For NaLiS (half-Heusler), the share of Na replaced by Ag that gives a density of 3.8 g/cm³, within 0.1 g/cm³, is sought with PBE calculations in VASP 6.6.1. Only the settings 0, 25, 50, 75 and 100 % are available for runs.

Run one: 50 %, with 3.1 g/cm³.

Too low so far. With a single run the direction is unknown, so 0 % is tried next: 1.7 g/cm³.

A linear estimate from the last two runs puts the target near 75 %. The closest setting, 75 %, yields 3.8 g/cm³.

That meets the target of 3.8 g/cm³ within tolerance. The search stops here, after three runs.